Goal: a band gap of 0.655 eV for Mo4Se7S (P3m1), within 0.004 eV, by adjusting the biaxial strain in the (0001) plane. Calculations: PBE+D3(BJ), VASP. I have -3.6, -2.4, -1.2 and 0 % to choose from when setting up runs, and nothing in between.

First run: -3.6 %, result 0.669 eV. Since the starting setting was already an extreme one and the result was too high, I could only move in one direction. The next run, with -1.2 %, gives 0.619 eV. A straight line through the last two runs reaches the target at about -2.9 %. The nearest setting available is -2.4 %, which gives 0.656 eV. This lies within the tolerance, which ends the search after three runs.